The target is a volume per atom of 30.7 Å³ for ZnHgTeSe (Pmm2). A deviation of up to 0.1 Å³ is acceptable. We change the biaxial strain in the (001) plane and calculate with PBE in GPAW 26.7.0. Keep in mind that only a few settings are available. They are 0, +1.5, +3 and +4.5 %.

Let us start with 0 %. The result is 29.8 Å³. The current value is too low. Here the physics helps, since stretching a crystal usually gives it more volume. The next setting is therefore +3 %. It gives 30.4 Å³. From the last two runs, a linear estimate gives about +4.5 %. The nearest available setting is +4.5 %. It yields 30.7 Å³. We have hit the target within the tolerance. The search is over.